The goal is a maximum gap near the Fermi level of 3.4 eV for GaAl3N4 (P-43m), within 0.1 eV. We change the share of N replaced by C and calculate the maximum gap near the Fermi level with PBEsol, using Quantum ESPRESSO 7.5. Only the settings 0, 6.25, 12.5 and 25 % can be used for the runs.

The search starts at 25 %, with a result of 1.7 eV. Our first run took an end setting. The value came out too low. So we can only move in one direction. We try 6.25 % and get 2.5 eV. The result moved toward the target but did not reach it. So we go on to 0 % and get 3.3 eV. That meets the target of 3.4 eV. No more runs are needed.